**Finding the biaxial strain in the (0001) plane that gives SiC (P6_3mc) a chosen mean nearest-neighbour distance**

The question is which biaxial strain in the (0001) plane brings the mean nearest-neighbour distance of SiC (P6_3mc) to 1.9046 Å within 0.0007 Å. It is answered by runs with PET-OMat-S in UPET 0.3.1. Runs are possible only at -1.2, 0, +1.2 and +2.4 %.

A first calculation at 0 % yields 1.8943 Å.
So far the value is too low. It is known that stretching a crystal usually moves its atoms apart. This points to +2.4 % as the next setting. The result is 1.9045 Å.
The result is close enough to the target. No further runs are needed.